We look for the share of Ir replaced by Co that gives IrSi (Pnma) a formation energy of -0.6687 eV/atom, within 0.0080 eV/atom. Each run is a PBE+rVV10L calculation in VASP. The available settings are 0, 25, 50 and 100 %. No other values can be used.

Run 1 is at 0 %. We get -0.6887 eV/atom.
The first run used the setting at one end of the range, and its value is too low. Only settings on one side are left. The next run uses 25 %. It gives -0.6462 eV/atom.
The closest result is -0.6887 eV/atom, from 0 %. It is still outside the tolerance. The target -0.6687 eV/atom lies between the results for the neighbours 0 % and 25 %. A straight line between these results crosses the target at about 12 %.